The aim here is to find, among 11 crystals that contain aluminium, one with a band gap of 1.6 eV to within 0.1 eV. Each candidate gets its own PBE calculation in Quantum ESPRESSO 7.5, one after the other. The table below collects the mean nearest-neighbour distance of each candidate, taken from earlier calculations.

```
candidate    structure  mean nearest-neighbour distance (Å)
AlH3Se3     P2_12_12_1                               1.6628
AlAuPt10P2        Pmmm                               2.5188
YAlIn2N4         I-42m                               2.0328
TiNbAlC         P6_3mc                               2.3214
Al4Sb3As         P-43m                               2.5924
AlIn3Sb4         P-43m                               2.7773
Cr2AlB2           Cmmm                               2.0243
Al3InN4          P-6m2                               1.9970
RbAlO2           Fd-3m                               2.1616
Nb3AlGa2N8          Pm                               1.9275
YAlO3             P3m1                               1.9586
```

In earlier results for crystals that contain aluminium, those with a larger mean nearest-neighbour distance have tended to show a smaller band gap, and we use that to choose the next candidate.

The search opens with TiNbAlC. Its band gap is 0.0 eV. The value is too low, so we went for Nb3AlGa2N8, which has a smaller mean nearest-neighbour distance of 1.9275 Å. It gives 1.6 eV. With that, we have found the crystal we wanted, and no further candidates need checking.